The aim is to find the biaxial strain in the (010) plane at which the volume per atom of Cu4Ag3Pt (Pmm2) reaches 14.101 Å³, to within 0.010 Å³. This is answered with r2SCAN calculations in VASP 6.6.1. The available runs are restricted to -0.75, 0, +0.75 and +1.5 %.

Starting at 0 % yields 14.190 Å³.

The value so far is too high. Since stretching a crystal usually gives it more volume, the next setting lies on the side this indicates, and -0.75 % gives 14.107 Å³.

That lies within tolerance of the target of 14.101 Å³, and the search stops after two runs.